### Search over thickness of a film with (11-20) faces for a set ionisation energy of ZnCdSe2 (R3m)

The question is which thickness of a film with (11-20) faces brings the ionisation energy of ZnCdSe2 (R3m) to 5.651 eV, within 0.009 eV. Calculations with PBE in the unnamed plane-wave code answer it. The set of possible settings is limited to 4.2, 8.4, 12.6 and 16.8 Å.

The search starts at 8.4 Å. The result is 5.737 eV. The value is too high, and one run gives no direction. So the next run is at 12.6 Å. It gives 5.683 eV. The value improved but still misses the target. The search moves on to 16.8 Å and gets 5.646 eV. The value falls inside the tolerance. The search took three runs in all.

The table lists every run described above, in the order made.

| thickness (Å) | ionisation energy (eV) |
|---|---|
| 8.4 | 5.737 |
| 12.6 | 5.683 |
| 16.8 | 5.646 |